Using VASP 6.6.1 with PBE+D3(BJ), I looked for the share of Se replaced by S at which the formation energy of SiSe2 (Ibam) came to −0.743 eV/atom, allowing a deviation of 0.020 eV/atom. I was limited to runs at 0, 25, 50, 75 and 100 %, so no intermediate settings were tried.

At 50 %, the first result was −0.556 eV/atom. This was too high. With only one result I could not tell which way to move, so the second run was at 75 %, giving −0.645 eV/atom. That moved in the right direction but fell short, so I went further, to 100 %, which gave −0.739 eV/atom. That was within the tolerance of the target, so the search stopped there.

The table below lists every run from above, in the order it was made.

| share replaced (%) | formation energy (eV/atom) |
|---|---|
| 50 | −0.556 |
| 75 | −0.645 |
| 100 | −0.739 |